The question here is at which share of Zn replaced by Cd the density of MgZn2O3 (Cm) reaches 4.725 g/cm³, within 0.050 g/cm³. We answer it with MACE-MPA-0 calculations in MACE 0.3.16. The choice is limited to 0, 25, 50, 75 and 100 %. Runs at other settings are not possible.

At 0 %, the first calculation gives 4.564 g/cm³.

Because the first run already sat at the end of the range and came out too low, every remaining setting lies on one side of it. We therefore continued with 25 % and obtained 4.825 g/cm³. This search finds no suitable setting. The results for 0 % and 25 % lie on opposite sides of 4.725 g/cm³, and neither is within the tolerance. The nearer is 25 %, at 4.825 g/cm³. If the result changes linearly between them, the target corresponds to about 15 %.